We searched for the pressure that brought the band gap of Sr3HfTi2O9 (P4/mmm) to 1.763 eV, to within 0.010 eV, using PBEsol calculations in CP2K. The calculations started from structures that had already been relaxed with PBE. Only a fixed set of settings was available for the simulations: 0, 4, 8, 12 and 16 GPa.

Starting at 0 GPa, the calculation returned 1.675 eV.

The first run had used the setting at one end of the range, and its value came out too low. That left only settings on one side, so the next run used 8 GPa, which gave 1.786 eV.

The target was bracketed by 0 GPa and 8 GPa. A run at 4 GPa, in between, gave 1.734 eV.

No setting hit the mark. The neighbours 4 GPa and 8 GPa bracketed 1.763 eV, yet both missed by more than the tolerance allowed. Of the two, 8 GPa came closest, with 1.786 eV, and a straight line through both results crossed the target near 6.2 GPa.